Question: at what strain along [110] under uniaxial stress does the volume per atom of LaTeCl (P4/nmm) reach 28.244 Å³, within 0.030 Å³? I answered this with PET-OMat-S calculations in UPET. Only -3.6, -2.4, -1.2 and 0 % can be run, and nothing in between.

The initial calculation at 0 % gives 28.798 Å³. The value so far is too high. Since stretching a crystal usually gives it more volume, the next setting to try is -1.2 %, which gives 28.606 Å³. From a linear estimate the target lies at about -3.5 %, so next is -3.6 %, the closest available. It gives 28.232 Å³. That is within the tolerance of the target, so the search stops here after three runs.